The task is to find the pressure that brings the lattice parameter c of Sc4Ga3BN8 (Pm) to 9.79 Å, within 0.01 Å, with PBE calculations in VASP. Runs could be performed at 0, 1.5, 3 and 6 GPa and at no other settings.

The initial run at 0 GPa yields 9.96 Å. The value so far is too high. Since pressure usually shortens the lattice parameters, the next setting is 1.5 GPa, which gives 9.92 Å. By a linear estimate from the last two runs, the target lies at about 6.4 GPa. The nearest setting, 6 GPa, yields 9.79 Å. This falls within the tolerance, which concludes the search.

All runs are collected in the table below, in chronological order.

| pressure (GPa) | c (Å) |
|---|---|
| 0 | 9.96 |
| 1.5 | 9.92 |
| 6 | 9.79 |